**Finding the pressure at which ZrAl2PbO6 (P4/mmm) reaches a set minimum direct gap**

For ZrAl2PbO6 (P4/mmm), find the pressure at which the minimum direct gap comes to 2.722 eV within 0.005 eV. Each run is a calculation with PBEsol in GPAW. Results can be obtained for 0, 4, 8, 12 and 16 GPa, and for no other settings.

Starting at 0 GPa, the result is 2.621 eV. Result of the first run: too low, at an extreme setting. That leaves the settings on one side only. Next: 8 GPa, which gives 2.679 eV.

The value moved toward the target without reaching it. Going further, to 16 GPa, gives 2.719 eV. Here the result meets the target of 2.722 eV within the tolerance, and the search is finished.

All runs described above are listed below in the order in which they were made.

```
pressure (GPa),minimum direct gap (eV)
0,2.621
8,2.679
16,2.719
```